A screen of crystals that contain selenium for a chosen bulk modulus

Goal: a bulk modulus of 54.8 GPa, within 0.4 GPa. Candidates: 9 crystals that contain selenium. Method: Stillinger-Weber in LAMMPS 22 Jul 2025, one candidate per run. Each candidate's volume per atom has been calculated before. The values are listed below.

```
candidate     structure  volume per atom (Å³)
Cd2Hg5Se7           R3m                28.014
Cd5HgSeS5          P3m1                25.341
Zn2Cd2TeSeS2    P-42_1m                25.099
CdHg3SeS3          Amm2                25.740
Cd4HgSe5             Cm                27.771
Zn5Te4Se            I-4                27.166
Cd4TeSe2S          Pmm2                28.394
Cd8TeSe4S3         P3m1                27.297
Hg4Se3S            P3m1                27.337
```

For crystals that contain selenium, a larger volume per atom mostly means a lower bulk modulus. We use this to choose the next candidate.

For Cd4TeSe2S, the first candidate, the bulk modulus is 51.1 GPa. Since the result is too low, we choose a crystal with a smaller volume per atom. This is Cd4HgSe5, at 27.771 Å³. Its result is 53.2 GPa. A straight line through the last two results reaches the target at a volume per atom near 27.296 Å³. The closest candidate still left is Cd8TeSe4S3 (27.297 Å³), which gives 54.7 GPa. So the search ends with this crystal, close enough to 54.8 GPa.